For Cd (hcp), the pressure was sought at which the density equalled 8.923 g/cm³ to within 0.020 g/cm³. All runs used r2SCAN in VASP. The calculations could be set up at 0, 1, 2 and 3 GPa and at no other settings.

The search started at 0 GPa, which gave 8.477 g/cm³.
It was known that pressure raises the density. As the current value was too low, the search moved to 2 GPa, which gave 8.793 g/cm³.
The last two runs, joined by a straight line, indicated about 2.8 GPa. At 3 GPa, the closest available, the result was 8.935 g/cm³.
This satisfied the target value, 8.923 g/cm³, within the tolerance. The search was stopped after three runs.